### Identification of a crystal with a specified density among crystals that contain titanium

The following question is considered: which of 14 crystals that contain titanium has a density of 3.2 g/cm³, within 0.2 g/cm³? The density is obtained with PBE in VASP 6.6.1, one candidate after another. For all candidates the mean atomic mass is known in advance. The values are given in the following table.

| candidate | structure | mean atomic mass (u) |
|---|---|---|
| Ti8O13 | R-3 | 28.14 |
| TiSi5C6 | R3 | 21.70 |
| Ca2TiSbO6 | P4/mmm | 34.58 |
| TiCd | P4/nmm | 80.14 |
| Hf2Ti3C2N3 | I4/mmm | 56.66 |
| Ca2TiTaO6 | P4/mmm | 40.50 |
| HfTi2PbS6 | P4/mmm | 67.38 |
| Hf2Ti2CN | Pm | 79.79 |
| TiSi3O8 | P-4 | 21.68 |
| Ti3GeS4O | P-6m2 | 40.05 |
| TiCoCuRu | P4mm | 67.85 |
| NaLaHfTiO6 | F-43m | 48.43 |
| Zr2HfTiN4 | Pmm2 | 58.10 |
| Ti4Al7Pt | Pmmm | 47.95 |

Earlier results for crystals that contain titanium show that those with a higher mean atomic mass mostly have a higher density. This is used to guide the choice of candidates.

1. The calculation is first performed for Ti3GeS4O, yielding a density of 3.7 g/cm³.
2. The value is too high. The next candidate is therefore Ca2TiSbO6, whose mean atomic mass is lower, at 34.58 u, and for which 4.4 g/cm³ is obtained.
3. For Ca2TiSbO6, the result departs from the target instead of approaching it. The mean atomic mass therefore cannot be the sole guide, and the search goes on. Since the value exceeds the target, a candidate with a lower mean atomic mass is chosen, namely TiSi5C6 (21.70 u). The calculation yields 3.3 g/cm³.

The result lies within the tolerance of the target, so this is the crystal that was looked for, and the search is concluded after three runs.